The search covers 11 crystals that contain sodium. The goal is a Young's modulus of 47.8 GPa within 5.0 GPa, calculated for each candidate in turn with SevenNet-0 in SevenNet 0.13.0. The table below lists the formation energy of each candidate, taken from earlier calculations.

| candidate | structure | formation energy (eV/atom) |
|---|---|---|
| Na2ZnGeO4 | C222_1 | −1.753 |
| KNaSb2O6 | R3 | −1.673 |
| KNaGa2O4 | P-1 | −1.751 |
| Na2TaNbO6 | P4/mmm | −2.547 |
| Na2TaNbO6 | R3 | −2.566 |
| Na3Y3Se5S | Cm | −1.743 |
| KNaAg2Se2 | Cm | −0.648 |
| Na5LiF6 | P-3m1 | −2.724 |
| NaLiAl2O4 | C222_1 | −2.676 |
| Na2V3Cl8 | R-3m | −1.438 |
| Na2CuAgO4 | Amm2 | −0.841 |

Past results for crystals that contain sodium guide the search. In these crystals a higher formation energy mostly means a lower Young's modulus.

First you compute Na5LiF6 and get 65.9 GPa. That is too high, so the next candidate has a higher formation energy: Na2TaNbO6 (P4/mmm), with −2.547 eV/atom. It gives 248.2 GPa. Contrary to the rule, Na2TaNbO6 (P4/mmm) moves away from the target. So the formation energy is only part of the picture, and the search goes on. Since the value exceeds the target, Na2CuAgO4 comes next, with a higher formation energy of −0.841 eV/atom. It gives 33.4 GPa. Too low, so you choose Na2V3Cl8, whose formation energy is lower at −1.438 eV/atom. The calculation gives 19.8 GPa. Na2V3Cl8 goes against the rule of thumb and takes the value further from the target. Clearly the formation energy alone does not decide, and you carry on. Since the value falls short of the target, Na3Y3Se5S comes next, with a lower formation energy of −1.743 eV/atom. It gives 51.1 GPa. That matches the target of 47.8 GPa, and the search ends after five runs.